### Search for a given elastic constant C11 among crystals of space group I-4m2

Among 8 crystals of space group I-4m2, one with an elastic constant C11 of 118 GPa, within 20 GPa, was sought. Candidates were calculated one after another with PBEsol, using VASP 6.6.1.

Below, each candidate is listed with its mean nearest-neighbour distance, taken from earlier calculations.

```json
[
  {"candidate": "B3PN2", "mean nearest-neighbour distance (Å)": 1.669},
  {"candidate": "ZnHg2Te3", "mean nearest-neighbour distance (Å)": 2.732},
  {"candidate": "GaB2PN2", "mean nearest-neighbour distance (Å)": 1.772},
  {"candidate": "TiSi2C3", "mean nearest-neighbour distance (Å)": 1.915},
  {"candidate": "Mg4CdSe3S2", "mean nearest-neighbour distance (Å)": 2.511},
  {"candidate": "Ga2InP3", "mean nearest-neighbour distance (Å)": 2.394},
  {"candidate": "AlGa2SbAs2", "mean nearest-neighbour distance (Å)": 2.501},
  {"candidate": "Cd3Te2Se", "mean nearest-neighbour distance (Å)": 2.734}
]
```

The choice of candidates followed earlier results for crystals of space group I-4m2, in which a larger mean nearest-neighbour distance mostly came with a lower elastic constant C11.

1. The first candidate was ZnHg2Te3, whose elastic constant C11 came out as 70 GPa.
2. To raise the value, Mg4CdSe3S2 was calculated next, its mean nearest-neighbour distance being 2.511 Å and thus smaller. The result was 80 GPa.
3. A linear estimate from the last two results placed the target near a mean nearest-neighbour distance of 1.671 Å. The closest candidate left was B3PN2, with 1.669 Å, which gave 613 GPa.
4. From the last two results, a straight line gave a mean nearest-neighbour distance of about 2.451 Å for the target. AlGa2SbAs2, at 2.501 Å, was the nearest remaining crystal and gave 120 GPa.

This crystal matched the target of 118 GPa, and the search was ended after four runs.